HfTa2NbC4 (I4/mmm): choice of biaxial strain in the (110) plane for a target volume per atom

Question: which biaxial strain in the (110) plane brings the volume per atom of HfTa2NbC4 (I4/mmm) to 11.618 Å³, within 0.020 Å³? Method: PET-MAD-S 1.6 in UPET 0.3.1. No setting other than 0, +0.75, +1.5 and +2.25 % is open for a run.

Starting at 0 % gives a value of 11.387 Å³.

The last result was too low. The choice of the next setting follows from the fact that stretching a crystal usually gives it more volume. That setting is +1.5 %. It yields 11.617 Å³. This is within the tolerance of the target. The search ends.